Step by step: matching a target band gap among crystals that contain aluminium

Which of these 12 crystals that contain aluminium has a band gap of 3.92 eV, to within 0.20 eV? To find out, we calculate the band gap for one candidate at a time, using GLLB-SC in GPAW. These calculations did not relax the structures themselves. The structures had already been relaxed with PBE.

For each candidate, the mean atomic mass is already available. The table below lists it.

```
candidate   structure  mean atomic mass (u)
AlGa5P6            Cm                 46.79
GaAlN2          P-6m2                 31.18
Al5GaN6          P3m1                 24.06
NaAlO2          Fd-3m                 20.49
Al2InSb3         P3m1                 89.01
YAl3N4           P3m1                 28.23
Al2CdTe4          I-4                 96.68
NbAlFe2       Heusler                 57.89
AlGa3In2N6         Cm                 45.82
ScAlN2           C2/m                 24.99
Al2GaP3        Cmc2_1                 36.10
AlN          wurtzite                 20.49
```

Let us use what is already known about crystals that contain aluminium. For these crystals, earlier results show that a higher mean atomic mass mostly comes with a smaller band gap, and this helps us decide which candidate to try. Our first choice is Al2GaP3, and the calculation gives 2.77 eV. Too low, so next comes NaAlO2 with a lower mean atomic mass of 20.49 u, giving 5.62 eV. From a straight line through the two most recent results, we aim for a mean atomic mass of about 29.80 u. The nearest candidate left is GaAlN2, at 31.18 u, and the calculation gives 2.85 eV. If we draw a straight line through the last two results, it reaches the target at a mean atomic mass of roughly 27.05 u. The closest remaining candidate is YAl3N4 (28.23 u), which gives 4.02 eV. We can stop here: this crystal meets the target of 3.92 eV.